To answer at which biaxial strain in the (010) plane the mean nearest-neighbour distance of NbMo3S8 (Pmm2) reaches 2.401 Å within 0.001 Å, runs with PBE+D3(BJ) in VASP 6.6.1 are carried out. Within this work, runs are possible at -2.4, -1.2, 0, +1.2 and +2.4 % and at no other settings.

With 0 % as the first setting, the result is 2.408 Å.

It is known that stretching a crystal usually moves its atoms apart. With the present value too high, the next run therefore uses -1.2 %, which yields 2.401 Å. With this value inside the tolerance, the search is complete after two runs.